# Crystals of space group Pmc2_1 screened by bulk modulus

Of 11 crystals of space group Pmc2_1, one with a bulk modulus of 169.6 GPa, within 7.0 GPa, is sought. Each candidate is calculated in turn with PBEsol in the unnamed code. The formation energy of each candidate is known from earlier calculations:

<table>
<tr><th>candidate</th><th>formation energy (eV/atom)</th></tr>
<tr><td>ZrTiO4</td><td>-3.18</td></tr>
<tr><td>Th2SiGe</td><td>-0.74</td></tr>
<tr><td>HfWO5</td><td>-2.49</td></tr>
<tr><td>HfTiPb2N4</td><td>-0.68</td></tr>
<tr><td>BaNa2CdSb2</td><td>-0.62</td></tr>
<tr><td>Al4RuOs</td><td>-0.51</td></tr>
<tr><td>TiSiO4</td><td>-2.92</td></tr>
<tr><td>PdPtSiGe</td><td>-0.59</td></tr>
<tr><td>VCo2WSi2</td><td>-0.57</td></tr>
<tr><td>CoCuSi2</td><td>-0.33</td></tr>
<tr><td>PdPtSi2</td><td>-0.68</td></tr>
</table>

The choice is guided by earlier results for crystals of space group Pmc2_1, in which those with a higher formation energy mostly also have a higher bulk modulus.

Starting with VCo2WSi2, the bulk modulus comes out as 256.9 GPa. Too high, so a crystal with a lower formation energy is next: HfWO5, with formation energy -2.49 eV/atom. It gives 19.1 GPa. Below the target, so the choice moves to a higher formation energy. PdPtSiGe (-0.59 eV/atom) gives 167.1 GPa. This crystal is the one sought, and the search ends.